Using SCAN in VASP, I searched for the pressure at which the lattice parameter c of Nb2Pb4O9 (P-3m1) equals 7.8797 Å, within a tolerance of 0.0100 Å. Only the settings 0, 2, 4 and 8 GPa can be run, and no values in between.

The first run, at 0 GPa, gave 8.1035 Å. It is known that pressure usually shortens the lattice parameters. As the value was too high, the next run used 4 GPa, and the result was 7.9766 Å. A linear estimate from the last two runs places the target at about 7.1 GPa. I ran the nearest available setting, 8 GPa, and obtained 7.8732 Å. As this is within the tolerance, no further runs were needed. The search took three runs in total.